Finding the biaxial strain in the (001) plane at which the minimum optical phonon frequency of SiSe2 (Ibam) is 47.0 cm⁻¹, within 0.6 cm⁻¹, took several MACE-MPA-0+D3(BJ) calculations in MACE, which I describe below. The settings open to us are -3, -1.5, 0, +1.5 and +3 %, and no other values can be run.

My starting point was 0 %, and the result there was 49.6 cm⁻¹.

Since the result was too high and one point alone gives no direction, I added a run at -1.5 %, which came out at 49.8 cm⁻¹.

This was in the wrong direction, so I switched to +3 %, on the other side, and got 39.4 cm⁻¹.

Because the target falls between the values at 0 % and +3 %, the obvious next setting was +1.5 %, which gave 46.9 cm⁻¹.

Since this lies within the tolerance, the search was complete after four runs.

An interpolation between the runs puts exactly 47.0 cm⁻¹ at around +1.44 %.